At which share of Sb replaced by As does the density of GaSb (zinc blende) reach 5.199 g/cm³, within 0.010 g/cm³? PET-OMat-S calculations in UPET 0.3.1 answer this. Calculations are available only at the following settings: 0, 25, 50, 75 and 100 %.

The first run, at 0 %, gives 5.297 g/cm³. Because the first setting lay at the limit of the range and the value came out too high, only one side is left to search. The run at 50 % gives 5.193 g/cm³.

The result meets the target of 5.199 g/cm³ within the tolerance, so no further run is needed. The search took two runs. Interpolation between the runs places exactly 5.199 g/cm³ at about 47.1 %.